For GeC (P6_3/mmc), the pressure is adjusted until the lattice parameter a comes to 3.204 Å, within 0.001 Å. The lattice parameter a is calculated with r2SCAN+D3(BJ) in VASP. Runs are available only at 0, 0.5, 1, 1.5 and 2 GPa.

The search starts at 0 GPa. The result is 3.212 Å. So far the result is too high. Because pressure usually shortens the lattice parameters, the search moved to 0.5 GPa. That run gave 3.209 Å. A linear estimate from the last two runs puts the target near 1.33 GPa. The closest setting is 1.5 GPa, which gives 3.204 Å. This is within the tolerance of the target, so the search stops.